We sought the biaxial strain in the (0001) plane at which the mean nearest-neighbour distance of LaHg2 (P6/mmm) reaches 3.00 Å to within 0.01 Å, using PBEsol calculations in CP2K. Runs are available at -3, -2, -1 and 0 % and at no other settings.

The search started at 0 %, where the value obtained was 3.06 Å.

The value obtained so far was too high. Since stretching a crystal usually moves its atoms apart, the next run used -1 %, which gave 3.04 Å.

The last two results, joined by a straight line, point to about -3.0 %. A calculation at the nearest available setting, -3 %, gave 3.00 Å.

The result is within the tolerance, and no further runs were needed. In total the search took three runs.

All of the runs discussed so far are collected in the following table, in the sequence in which they were performed.

| strain (%) | mean nearest-neighbour distance (Å) |
|---|---|
| 0 | 3.06 |
| -1 | 3.04 |
| -3 | 3.00 |